## The biaxial strain in the (100) plane at which AgInTe2 (I-42d) attains a chosen density

We ask at which biaxial strain in the (100) plane the density of AgInTe2 (I-42d) reaches 5.91 g/cm³, within 0.01 g/cm³, and answer this with r2SCAN+SOC calculations in the unnamed code. Runs are available at -2.4, -1.6, -0.8 and 0 % and at no other settings.

At −1.6 %, the starting point, the result is 5.88 g/cm³. The value so far is too low. Since stretching a crystal usually lowers its density, the next run moved to −2.4 %, which gave 5.91 g/cm³. This meets the target of 5.91 g/cm³ within the tolerance, which concludes the search.